Finding the shear strain between [11-20] and [1-100] that gives GaAlN2 (R3m) a chosen minimum direct gap

At which shear strain between [11-20] and [1-100] does the minimum direct gap of GaAlN2 (R3m) reach 2.48 eV, to within 0.01 eV? Calculations with PBEsol in VASP are used to find out. The choice of settings is limited to 0, +2.25, +4.5 and +6.75 %, and no further values can be calculated.

The first run, at 0 %, gives 2.67 eV.

With the first setting already at the limit of the range and its result too high, every remaining candidate lies on one side. Next in line is +4.5 %, with a result of 2.48 eV.

This is within the tolerance of the target, and the search is complete.